### A screen of crystals that contain silver by effective hole mass

Using r2SCAN in the unnamed plane-wave code, we calculate the effective hole mass of 13 crystals that contain silver one by one until one reaches 2.7 mₑ, within 0.1 mₑ.

Previous calculations provide the band gap of each candidate. They are listed in the table below.

| candidate | structure | band gap (eV) |
|---|---|---|
| In2Ag2IBr2Cl | P4mm | 1.422 |
| Al2CuAgTe4 | I-42m | 1.008 |
| SrZrAg2S4 | Cmm2 | 1.065 |
| Al2CuAgS4 | I-42m | 1.822 |
| TlAgS | Pnma | 0.643 |
| LiAl2AgTe4 | I-4 | 2.367 |
| AgInTe2 | I-42d | 0.549 |
| Cs2YAgF6 | Fm-3m | 3.892 |
| CdAg2SiS4 | I-42m | 1.408 |
| Mg2AlAgSe4 | I-42m | 2.379 |
| Cu3AgSO | R3m | 1.366 |
| Al3AgAs2Se2 | P-4m2 | 1.655 |
| AgAuO | Cmme | 0.769 |

Earlier data on crystals that contain silver show a tendency that helps here. Those with a larger band gap mostly also have a larger effective hole mass, and the next candidate is chosen accordingly.

For Cu3AgSO, the first candidate, the calculated effective hole mass is 0.7 mₑ.

Because this is too low, we try Cs2YAgF6, which has a larger band gap (3.892 eV), and obtain 2.7 mₑ.

The search ends with this crystal, after two runs.